For SiGeSn2 (Pm), a mean nearest-neighbour distance of 2.529 Å is wanted, within 0.001 Å. The strain along [001] under uniaxial stress that gives it is found from PBEsol calculations in SIESTA. No settings other than -3, -2, -1 and 0 % can be used for the runs.

The first run is made at 0 %. It gives 2.545 Å. The present value is too high. The side to search is set by a known relation: stretching a crystal usually moves its atoms apart. Accordingly -2 % is used. It yields 2.534 Å. A straight line through the last two runs reaches the target at about -2.9 %. The nearest available setting is -3 %. It gives 2.529 Å. The tolerance is met, so no further runs are needed.